### A search over the pressure for a target mean nearest-neighbour distance in Lu2Si2O7 (C2/m)

The aim is a mean nearest-neighbour distance of 1.718 Å for Lu2Si2O7 (C2/m), within 0.002 Å, by changing the pressure. Each setting was calculated with r2SCAN+rVV10, using the unnamed code. Keep in mind that we can only run the calculations at 0, 4, 8, 12 and 16 GPa, so the answer has to be one of those settings.

The first run, at 0 GPa, gives 1.728 Å. The current result is too high, and pressure usually brings the atoms closer together. Putting those two together, the next setting to try was 4 GPa. It gave 1.719 Å. That is within the tolerance, so the search stops here.